Locating the pressure that yields a desired lattice parameter c for Ag2I3 (R-3c)

The aim is a lattice parameter c of 19.8127 Å (tolerance 0.0300 Å) for Ag2I3 (R-3c), to be reached by varying the pressure. Calculations use r2SCAN in the unnamed code. No setting other than 0, 1.5, 3 and 4.5 GPa can be sampled.

At 0 GPa, the initial calculation yields 20.3661 Å. 1.5 GPa is chosen next because the value is too high and pressure usually shortens the lattice parameters. This run gives 20.1162 Å.

Drawing a straight line through the last two results points to about 3.3 GPa. The run at 3 GPa, closest to this, gives 19.9099 Å. The step was too small, though correctly directed. The next run, at 4.5 GPa, gives 19.8144 Å. This value falls inside the tolerance, which concludes the search.